Which of these 11 crystals of space group Cccm has a formation energy of -0.388 eV/atom, within 0.040 eV/atom? We calculate the formation energy with PBEsol in GPAW, one candidate at a time.

The table below lists the mean atomic mass of each candidate, which is already known.

```
candidate  mean atomic mass (u)
Al4AgAu                   68.79
ZnGa2S4                   47.58
Sc2GeTe4                  96.13
YSc2InN4                  43.71
CaGa2S4                   43.97
SrGa2S4                   50.76
LiAl4Au                   51.97
MgGa2S4                   41.71
Al4AuPt                   83.33
Ga2CdS4                   54.30
Al4CuAu                   61.41
```

For crystals of space group Cccm, earlier results give a useful rule: the mean atomic mass and the formation energy mostly rise together, so a higher mean atomic mass points to a higher formation energy. We let this guide the search.

We start with LiAl4Au. Its formation energy is -0.182 eV/atom. To bring the result down, we pick a crystal with a lower mean atomic mass, namely YSc2InN4 at 43.71 u. The calculation gives -1.413 eV/atom. The linear estimate gives a mean atomic mass of about 50.59 u. The nearest candidate left is SrGa2S4, whose mean atomic mass is 50.76 u, and its result is -1.199 eV/atom. After three runs, the search ends without a match. The results so far, together with the rule that guided the search, place the wanted crystal at a mean atomic mass between 50.76 u and 51.97 u, but none of the untried candidates falls in that range. The closest result was that of LiAl4Au, at -0.182 eV/atom.